### Setting the volume per atom of Pt (fcc) through the choice of pressure

Using LAMMPS with EAM, we change the pressure for Pt (fcc) until its volume per atom lies within 0.020 Å³ of 14.894 Å³. No setting other than 0, 1.5, 3, 4.5 and 6 GPa can be run.

A first calculation at 1.5 GPa yields 14.982 Å³. The current result is too high. Because pressure lowers the volume per atom, the step goes to 3 GPa. It gives 14.905 Å³. The result is close enough to 14.894 Å³, and the search ends here.